We determine the strain along [010] under uniaxial stress for which the transverse strain of NiPdSn2 (Pmc2_1) equals -0.52 % within 0.10 %, and we do so by running PBEsol calculations in VASP. The calculations are possible at -3, -1.5, +1.5 and +3 % and at no other setting.

The search starts at -3 %, where the result is 1.12 %. The current value is too high, and a crystal that is stretched in one direction usually shrinks across it. The next setting is therefore -1.5 %. It returns 0.54 %.

A linear estimate from the last two points puts the target at about +1.2 %. The closest setting available is +1.5 %, and it yields -0.50 %. This meets the target of -0.52 % within the tolerance, and the search finishes after three runs.

The following table summarises each run of this search in the order it takes place.

| strain (%) | transverse strain (%) |
|---|---|
| -3 | 1.12 |
| -1.5 | 0.54 |
| 1.5 | -0.50 |